**Screening crystals of four elements for a target transverse speed of sound**

This entry records a search among 9 crystals of four elements for one with a transverse speed of sound of 4.050 km/s, within 0.100 km/s. Candidates are calculated one after another with PBEsol, using the unnamed plane-wave code. For reference, the table below lists the mean nearest-neighbour distance of every candidate from previous calculations.

```
candidate              mean nearest-neighbour distance (Å)
Y3Sc2GaN6 (C2/m)                                      2.25
ScZnAsSe (R3m)                                        2.48
TiNb2CN2 (I4/mmm)                                     2.12
TiSnPb2O6 (Fm-3m)                                     2.13
Al4GaB7N12 (P3m1)                                     1.62
AlAgTeSe (I2_12_12_1)                                 2.53
Ca2Mg4Te3S3 (C2/m)                                    2.70
AlGaAg2S4 (P3m1)                                      2.41
HfTaMoC3 (Imm2)                                       2.21
```

The choice is guided by earlier results for crystals of four elements: in these, the transverse speed of sound is mostly lower where the mean nearest-neighbour distance is larger. The search starts with AlGaAg2S4, which gives 2.485 km/s. This is too low, so a crystal with a smaller mean nearest-neighbour distance is tried next: TiNb2CN2, whose mean nearest-neighbour distance is 2.12 Å. It gives 4.764 km/s. Drawing a straight line through the two latest results gives a mean nearest-neighbour distance of about 2.21 Å. HfTaMoC3, with 2.21 Å, is the nearest of those remaining and gives 4.085 km/s. The search is complete after three runs, as this is the crystal sought.